### Finding a target ionisation energy among sheets that contain tellurium

The target is an ionisation energy of 5.39 eV, with a tolerance of 0.05 eV. The candidates are 10 sheets that contain tellurium. The ionisation energy comes from PBEsol calculations in PySCF, one crystal at a time.

The table lists the band gap of each candidate, taken from earlier calculations.

| candidate | band gap (eV) |
|---|---|
| SnBiSbTe4 | 0.649 |
| GeBi2Te4 | 0.783 |
| Sn2TeSe | 0.511 |
| As2Te3 | 0.797 |
| MnBiSbTe4 | 0.474 |
| Bi2Sb2Te5Se | 0.640 |
| Pt3TeSe3S2 | 1.434 |
| WTeSe | 1.409 |
| PbBi2Te4 | 0.874 |
| SnBi2Te4 | 0.628 |

The choice is guided by earlier results for sheets that contain tellurium. In these, a larger band gap mostly comes with a higher ionisation energy.

Starting with SnBi2Te4 gives 4.24 eV. Below the target. The search turns to Pt3TeSe3S2, whose band gap is 1.434 eV, a larger value. Its result is 5.58 eV. The last two points, joined by a straight line, reach the target near a band gap of 1.320 eV. WTeSe is the nearest candidate left (1.409 eV). It gives 4.77 eV. This search ends with no crystal found. It used three runs. The wanted band gap is expected between 1.409 eV and 1.434 eV, based on the results and the search rule. The candidates not yet computed all fall outside that range. The best result is 5.58 eV, obtained for Pt3TeSe3S2.